**Crystals of space group C2 that contain germanium screened for a given transverse speed of sound**

Among 11 crystals of space group C2 that contain germanium, we looked for a crystal with a transverse speed of sound of 3.8 km/s, within 0.1 km/s. Each candidate was calculated separately with MACE-MPA-0 in MACE. For each candidate, the volume per atom was available from previous calculations. These values are listed here.

| candidate | volume per atom (Å³) |
|---|---|
| CaCu2GeSe2S2 | 22.45 |
| TiTa2Si4Ge2 | 14.85 |
| MgGe2SnO7 | 12.60 |
| ZrTaSi2Ge2 | 16.19 |
| Ge7Sn5 | 25.75 |
| Mo3Si4Ge2 | 14.07 |
| Si3Ge3N8 | 10.72 |
| Cd2Ge2Sb3P | 29.76 |
| TiNbSi2Ge2 | 15.30 |
| Ti2SiGeO8 | 20.04 |
| Cu2GePbSe2S2 | 22.75 |

We used a trend seen in earlier results for crystals of space group C2 that contain germanium: a larger volume per atom mostly went with a lower transverse speed of sound.

The search began with Ge7Sn5. Its transverse speed of sound was calculated as 1.7 km/s.

With the result too low, we chose ZrTaSi2Ge2, whose volume per atom of 16.19 Å³ was smaller. Its calculation gave 3.6 km/s.

The last two results, joined by a straight line, suggested a volume per atom of about 15.18 Å³. The next run was therefore for TiNbSi2Ge2, at 15.30 Å³, and gave 4.2 km/s.

After three runs, the search was stopped. The results and the search rule placed the volume per atom of the wanted crystal between 15.30 Å³ and 16.19 Å³, and no remaining candidate had a value there. Of the crystals computed, ZrTaSi2Ge2 came closest, with 3.6 km/s against the target of 3.8 km/s.